This search determines the strain along [110] under uniaxial stress that brings the transverse strain of SrHfO3 (P4/mbm) to -0.24 %, within 0.03 %. Calculations use r2SCAN and are performed in VASP. Runs are available only at the following settings: -1.5, -0.75, +0.75 and +1.5 %.

Starting at +0.75 %, the result is -0.13 %. As a crystal that is stretched in one direction usually shrinks across it, a value that is too high indicates on which side to continue. The next run uses +1.5 % and yields -0.25 %. The tolerance is met. No further runs are made. The exact target value of -0.24 % lies at about +1.438 %, according to interpolation between runs.